Calculations with PBEsol in VASP are used to find the biaxial strain in the (001) plane that brings the isotopically pure lattice thermal conductivity at 300 K of B2SbAs (P-4m2) to 374.9 W/(m K), within 0.9 W/(m K). Calculations can be done at -2.25, -1.5, -0.75 and 0 % and at no other setting.

A first calculation at 0 % yields 357.4 W/(m K). A value that is too low at the outermost setting leaves a single direction open. The search therefore continues with -1.5 % and obtains 372.3 W/(m K). Since the last step fell short, the next run goes further, to -2.25 %, and gives 374.6 W/(m K). The result lies close enough to 374.9 W/(m K), so the search stops after three runs.